The aim is to find, among 8 crystals that contain lithium, a crystal whose mean nearest-neighbour distance is 1.9274 Å to within 0.0400 Å. Each candidate is calculated in turn with MACE-MPA-0 using MACE 0.3.16. The table below gives the mean atomic mass of each candidate, which is already available.

```
candidate	structure	mean atomic mass (u)
SrCaLi8B4O12	P2/m	16.09
LiTiO3	P4mm	20.56
Cs4NaLi3Si2O8	P1	42.20
Li2LaCd	Heusler	66.30
LiAl4Ag3O8	C2	35.40
LiMg6MnO8	P4/mmm	20.98
LiAgBrCl	P4/mmm	57.54
LiInS2	Pna2_1	46.47
```

Among crystals that contain lithium, earlier results indicate that a higher mean atomic mass usually goes with a larger mean nearest-neighbour distance. That trend is used to guide the search.

First up is LiAgBrCl, with a result of 2.8050 Å. The result is too high, so a crystal whose mean atomic mass is lower comes next. That is LiMg6MnO8 (20.98 u), which gives 2.0561 Å. That is too high, so the next candidate should have a mean atomic mass that is lower: SrCaLi8B4O12, with 16.09 u. It gives 1.6566 Å. Following a linear estimate based on the last two results, a mean atomic mass near 19.40 u should hit the target. Among the candidates left, LiTiO3 (20.56 u) is nearest and gives 1.9155 Å. This crystal fits the requirement, so no further candidates need to be checked.